Selecting from crystals of four elements by bulk modulus

The task: find which of 15 crystals of four elements reaches a bulk modulus of 45.12 GPa, within 5.00 GPa, calculating one candidate at a time with SevenNet-0+D3(BJ) in SevenNet. The table lists the formation energy of each candidate from earlier calculations.

```
candidate,structure,formation energy (eV/atom)
ZnBe2Cd3O6,P1,-1.59
SrZnNF,P4/nmm,-1.64
AlGa3B2P6,Pm,-0.28
MgCdGe2As4,I-4,-0.15
AlIn2PN2,Cm,-0.23
ZrPbI2O2,P4mm,-1.92
Na2TaNbO6,R3,-2.61
Al4GaSb2P3,R3m,-0.30
Y2ScInN4,R3m,-1.42
Ga8Te3Se3S2,Cm,-0.50
Y2TaNbO8,P-1,-3.17
BiSbTeSe2,R-3m,-0.29
MgZnSiO4,Cm,-2.33
AlGaSbAs,Cm,-0.24
Si6GeSnO16,C2/m,-2.45
```

Earlier results for crystals of four elements show that those with a higher formation energy mostly have lower values of bulk modulus. This guides the choice.

The search starts with ZnBe2Cd3O6: 121.59 GPa. This is above the target. A candidate with a higher formation energy should help, and BiSbTeSe2 has one, at -0.29 eV/atom. Its result is 43.00 GPa. This crystal is the one looked for, found after two runs.